**Finding a target band gap among crystals that contain potassium**

Which of 10 crystals that contain potassium has a band gap of 2.9 eV, within 0.2 eV? The band gap is calculated for one candidate at a time, with PBE in CP2K. Before the present calculations, all structures were relaxed with r2SCAN. Each candidate's mean atomic mass is available beforehand and is shown in the table.

```
candidate         structure  mean atomic mass (u)
KHgCl3     cubic perovskite                  69.2
K3NaTe2O6               P-3                  41.0
KSn2BiO6              Fm-3m                  58.1
KNb2BiO6              Fm-3m                  53.0
KSrCO3F               P-6m2                  29.4
KTi2BiO6              Fm-3m                  44.0
K2TeOF4                Cmcm                  37.2
KScZr2O6               Pmm2                  36.2
K3NbO8                I-42m                  28.2
KHf2BiSe6            P4/mmm                 107.9
```

In earlier results for crystals that contain potassium, the mean atomic mass and the band gap mostly move in opposite directions: a higher mean atomic mass goes with a smaller band gap. This is used to select the next candidate.

For KSn2BiO6, taken first, the result is 1.0 eV. Since the value lies below the target, KScZr2O6 follows, with its lower mean atomic mass of 36.2 u. It yields 3.0 eV. This agrees with the target of 2.9 eV within the tolerance, which identifies the crystal sought after two runs.